## Tuning the volume per atom of In4As3P (P-43m) through the share of As replaced by Sb

We want the share of As replaced by Sb at which In4As3P (P-43m) has a volume per atom of 28.9 Å³, give or take 0.2 Å³. To find it we run PBE calculations with VASP 6.6.1. Now, runs can be done at 0, 33.3, 66.7 and 100 %, but not at any other setting.

The first run is at 100 %, and it comes out at 33.8 Å³.

The first run lay at the limit of the available settings, and its value is too high. Of the settings left, 33.3 % is taken next. The result is 30.5 Å³.

A straight line through the last two runs reaches the target at about 1 %. The nearest setting we can use is 0 %, and it gives 28.8 Å³.

So we have hit the target of 28.9 Å³ within the tolerance, and it took three runs in total.